Target: an ionisation energy of 5.25 eV ± 0.04 eV, among 12 films that contain indium. Each ionisation energy is calculated individually with HSE06+D3(BJ) in VASP. Structure relaxation was done earlier, with r2SCAN. The table lists the band gap of each candidate, taken from earlier calculations.

```
candidate          crystal structure    film  band gap (eV)
Al2InSb2As(010)                   Cm   8.7 Å            1.6
Al2GaIn2P5(11-20)                R3m   8.0 Å            2.1
In3AsPN(010)                      Cm   8.1 Å            1.6
In3P2N(11-20)                   P3m1   7.9 Å            1.5
GaIn2SbAs2(010)                 Imm2  19.3 Å            1.0
InAs(10-10)                 wurtzite  11.2 Å            1.2
Ga3In2As4P(11-20)                R3m   8.2 Å            1.8
In2SbP(11-20)                   P3m1   6.7 Å            1.3
In3Sb2As(100)                  I-4m2   9.0 Å            1.2
AlIn2SbAs2(100)                 Imm2   8.7 Å            1.6
InGaZnO4(11-20)                  R3m   8.3 Å            3.0
GaIn2Sb2As(010)                 Imm2   6.6 Å            0.6
```

Among films that contain indium, a larger band gap has mostly gone with a higher ionisation energy in earlier results. The search uses this to pick candidates.

For GaIn2Sb2As(010), the first candidate, the calculated ionisation energy is 4.97 eV.

Below the target, so the search turns to a larger band gap. GaIn2SbAs2(010), at 1.0 eV, yields 4.91 eV.

For GaIn2SbAs2(010), the result moved the wrong way. The band gap is evidently not the only factor. Since the value is too low, we choose In2SbP(11-20), whose band gap is larger at 1.3 eV. The result is 5.41 eV.

That is too high, so a crystal with a smaller band gap comes next: InAs(10-10), with a band gap of 1.2 eV. It gives 5.22 eV.

This crystal meets the target of 5.25 eV within tolerance, so the search stops.